The aim of this part was to find the share of Te replaced by S at which the lattice parameter b of Zn2TeSe (P2) reached 4.13 Å, within 0.01 Å. To answer this, calculations were run with r2SCAN in the unnamed plane-wave code. Runs were possible only at the settings 0, 33.3, 66.7 and 100 %, so the calculations were limited to these values.

The first setting tried was 66.7 %, and the result was 3.92 Å. The value was below the target. Since one run could not show the direction, a second run was made at 0 %, which gave 4.14 Å. This was close enough to 4.13 Å: 0 % gave 4.14 Å, and the search was finished after two runs. Interpolating between the runs, exactly 4.13 Å would have been reached at about 3.0 %.